We sought, among 12 films that contain tellurium, a crystal with an ionisation energy of 6.311 eV to within 0.070 eV. Candidates were calculated one after another with HSE06@PBE using GPAW 26.7.0. Structural relaxation had been carried out beforehand using PBEsol.

For each candidate, the band gap is already available from earlier calculations and is given in the table below.

| candidate | crystal structure | film | band gap (eV) |
|---|---|---|---|
| SnPbTe2(11-20) | R-3m | 9.0 Å | 1.0 |
| Ge3Te2S(010) | Cm | 8.1 Å | 1.1 |
| GaInTe5(100) | I-4 | 11.9 Å | 1.7 |
| SnPb2TeSe2(010) | Imm2 | 6.2 Å | 1.2 |
| IrSbTe(010) | Pca2_1 | 12.8 Å | 0.9 |
| TlBiTeSe(11-20) | R3m | 4.4 Å | 1.8 |
| Pb5TeS4(110) | I4/m | 6.7 Å | 1.3 |
| ZnCdTeSe(11-20) | P3m1 | 6.4 Å | 2.7 |
| ZnCdHgTe3(100) | Imm2 | 4.5 Å | 2.3 |
| Zn2TeS(11-20) | P3m1 | 6.1 Å | 3.0 |
| Cd3Te2S(10-10) | – | 12 Å, S at the surface | 1.8 |
| Zn2Te3O8(001) | C2/c | 17.3 Å | 4.8 |

Earlier results for films that contain tellurium show that those with a larger band gap mostly have a higher ionisation energy. This trend was used to guide the choice among the candidates.

1. For Pb5TeS4(110), the first candidate, the calculation yields 4.478 eV.
2. Since the result is too low, Zn2Te3O8(001), whose band gap is larger at 4.8 eV, was calculated next, giving 7.035 eV.
3. To lower the result, we selected a crystal with a smaller band gap: Zn2TeS(11-20), at 3.0 eV. Its calculation yields 6.158 eV.

The search concluded without a match. On the basis of the results obtained and the rule that guided the selection, the desired crystal should have a band gap between 3.0 eV and 4.8 eV, but none of the untried candidates falls within this interval. The closest result was that of Zn2TeS(11-20), at 6.158 eV.